**Adjusting thickness of a film with (010) faces to reach a target ionisation energy in Cd4Te3Se (Cm)**

The question is at which thickness of a film with (010) faces the ionisation energy of Cd4Te3Se (Cm) reaches 5.641 eV, within 0.010 eV. We answer it with PBE calculations in VASP. Keep in mind that the calculations are available at 4.6, 6.9, 9.2 and 11.5 Å and at no other settings.

A first calculation at 11.5 Å returns 5.431 eV.

We began at the edge of the range of settings, and the value fell short. The search can only continue on the remaining side, and the next candidate is 6.9 Å, giving 5.537 eV.

Right direction, not far enough. At 4.6 Å, further along, we get 5.642 eV.

This run, at 4.6 Å, gives 5.642 eV and meets the target. We stop here after three runs.